## Finding a target minimum direct gap among crystals of four elements

Which of 16 crystals of four elements has a minimum direct gap of 4.87 eV, within 0.10 eV? I calculated the minimum direct gap with r2SCAN in the unnamed plane-wave code, one candidate at a time.

The table below lists the mean nearest-neighbour distance of each candidate, taken from earlier calculations.

| candidate | structure | mean nearest-neighbour distance (Å) |
|---|---|---|
| Zn2Cd3Se2S3 | R3m | 2.4643 |
| Ca2ZnWO6 | I4/m | 2.0247 |
| Ba2ScSbO6 | P4/mmm | 2.1838 |
| Ba2ZnWO6 | Fm-3m | 2.1381 |
| BaCaW2O8 | I-4 | 1.9216 |
| Mg2ZnCdO4 | P3m1 | 1.9887 |
| Cd2PbTe2Se | Cm | 2.7954 |
| ScAlGa6N8 | C2/m | 2.0620 |
| Zr2HfTiS8 | P-4m2 | 2.5042 |
| Zn5Te2Se2S | R3m | 2.4584 |
| ZnAlInO4 | Imma | 1.9697 |
| Mg2ZnHgO4 | Amm2 | 1.9896 |
| Zn6Te3SeS2 | P31m | 2.4356 |
| BeAu2SnS4 | I-4 | 2.2565 |
| ScGaInN3 | C2/c | 2.1647 |
| Ca2ScBiO6 | R-3 | 2.1341 |

For crystals of four elements, earlier results indicate that a larger mean nearest-neighbour distance mostly goes with a smaller value of minimum direct gap, and I chose the candidates with this in mind. A first run for ZnAlInO4 gives 2.80 eV. Since the result is too low, the next candidate has a smaller mean nearest-neighbour distance. I chose BaCaW2O8 (1.9216 Å), which gives 4.80 eV. This crystal is the one I was looking for.